Goal: find the strain along [0001] under uniaxial stress at which the density of MgSiO3 (R-3) reaches 3.73 g/cm³, within 0.01 g/cm³. We run PET-OMat-S calculations in UPET. The only settings we can calculate are -2, -1, 0, +1 and +2 %.

Starting point 0 %. Result: 3.68 g/cm³. The value so far is too low. Since stretching a crystal usually lowers its density, the next run moves to -2 %, which gives 3.73 g/cm³. This meets the target of 3.73 g/cm³, so no further runs are needed.